The aim here is to find the pressure that gives Ba2TiSnO6 (P4/mmm) a lattice parameter a of 4.046 Å, within 0.002 Å. I ran the calculations with PET-MAD-S 1.6+D3(BJ) in UPET. The available settings are 0, 2, 4 and 6 GPa. No runs are possible between or beyond these values.

The search began at 0 GPa, with a result of 4.063 Å. The current value is too high. Pressure usually shortens the lattice parameters, so I chose 2 GPa as the next setting. It gave 4.047 Å. Since this lies within the tolerance, no further runs were needed. The search took two runs in total.